For NbMoN2 (P-3m1), the pressure is sought at which the volume per atom comes to 10.21 Å³ (within 0.02 Å³). The runs use SCAN in VASP 6.6.1. The accessible settings are limited to 0, 5, 10 and 15 GPa.

At 10 GPa the first run gives 10.06 Å³. So far the value is too low, and pressure lowers the volume per atom. Hence the next run uses 0 GPa. Result: 10.35 Å³.

The last two runs give a linear estimate of about 4.8 GPa. At 5 GPa, the nearest available setting, the result is 10.20 Å³. That is within the tolerance. The search stops here, after three runs.